## Search among crystals that contain indium for a given minimum optical phonon frequency

Task: find, among 12 crystals that contain indium, a crystal whose minimum optical phonon frequency is 117.0 cm⁻¹ (tolerance 3.0 cm⁻¹). Method: PBE, program: unnamed code, one candidate per run.

For each candidate, the bulk modulus is already available from previous calculations:

```
candidate      structure  bulk modulus (GPa)
AlGaIn2O6          P-6m2                 175
LiIn2CuS4            I-4                  49
ScAlIn2N4           P2/m                 186
Mg3ZnIn2           P-62m                  40
Sc8Al2GaInN12        P-1                 200
In3As2P             Imm2                  52
In2CuAg4Au          Pmm2                  89
In6AsP5             C222                  58
MgIn3             P4/mmm                  36
In2MoO6         P4_2/mnm                 162
AlIn2Sb2P           P3m1                  46
GaIn2Sb3            Imm2                  39
```

The choice is guided by earlier results for crystals that contain indium: in these, a higher bulk modulus mostly comes with a higher minimum optical phonon frequency.

The search begins with AlGaIn2O6, which gives 85.6 cm⁻¹. Since the value is below the target, we move to a higher bulk modulus and take Sc8Al2GaInN12, whose bulk modulus is 200 GPa. The result is 117.1 cm⁻¹. This crystal meets the target 117.0 cm⁻¹ within the tolerance, so it is the one sought. The search ends after two runs.